Calculations with PBEsol in VASP 6.6.1 were used to determine at which shear strain between [0001] and [1-100] the mean nearest-neighbour distance of WN (WC type) comes to 2.126 Å, within 0.004 Å. Runs are available at 0, +2.25, +4.5 and +6.75 % and at no other settings, which means the setting in question can only be one of these.

At +4.5 %, the first value obtained is 2.140 Å. As the result is too high and the direction of change is not yet known, the next run is placed at 0 %, which yields 2.185 Å. A linear estimate from the last two results places the target near +5.9 %. The closest setting available is +6.75 %, where the value is 2.119 Å. No available setting met the tolerance. The target 2.126 Å lies between the results for +4.5 % and +6.75 %, which are neighbours among the settings, but neither came close enough. The nearer of the two is +6.75 %, at 2.119 Å, and a straight line between the two results reaches the target at about +6.0 %.